At which strain along [0001] under uniaxial stress does the uniaxial stress of In3B3AsP5 (P3m1) come to 2.09 GPa, within 0.30 GPa? This is determined with MACE-MPA-0 in MACE 0.3.16. Computations were restricted to -2, -1, +1 and +2 %.

The calculation at −1 % comes first and gives −1.36 GPa.

Because more stretching needs more tensile stress, a value that is too low calls for +1 %. This gives 1.21 GPa.

A linear estimate from the last two runs puts the target at about +1.7 %. The nearest setting available is +2 %, which gives 2.24 GPa.

The result matches the target of 2.09 GPa within tolerance, and no further runs are needed.